Target: a band gap of 2.114 eV, within 0.090 eV, among 15 crystals that contain indium. Each candidate is calculated separately with HSE06 in the unnamed plane-wave code. Structures: relaxed earlier with r2SCAN, then used as they were. Here is the known mean atomic mass for every candidate:

| candidate | structure | mean atomic mass (u) |
|---|---|---|
| GaIn4Sb5 | I-4m2 | 113.8 |
| Al3GaInP5 | R3m | 42.0 |
| In2Au | P4/mmm | 142.2 |
| Ga2In3As5 | Imm2 | 85.9 |
| GaIn6P7 | R3m | 69.7 |
| In4NiAu | P4/mmm | 119.2 |
| In2CoF4 | I4/mmm | 52.1 |
| In2Ge3O6 | I4/mmm | 49.4 |
| Y2Sc2Ga2InN7 | Imm2 | 44.3 |
| CrIn2F4 | I4/mmm | 51.1 |
| In4PIO4 | C2/m | 68.1 |
| InN | WC type | 64.4 |
| Ga2In5P7 | R3m | 66.5 |
| In2AsN | R3m | 79.6 |
| AlGa2InAs4 | P3m1 | 72.6 |

Among crystals that contain indium, a higher mean atomic mass has mostly gone with a smaller band gap in earlier results, so the search uses that as a guide. First candidate: GaIn6P7. Its band gap comes out at 1.267 eV. The result is below the target, so the next candidate should have a lower mean atomic mass. Y2Sc2Ga2InN7 has 44.3 u and comes out at 2.159 eV. This result fits, so this crystal is the answer and the search ends.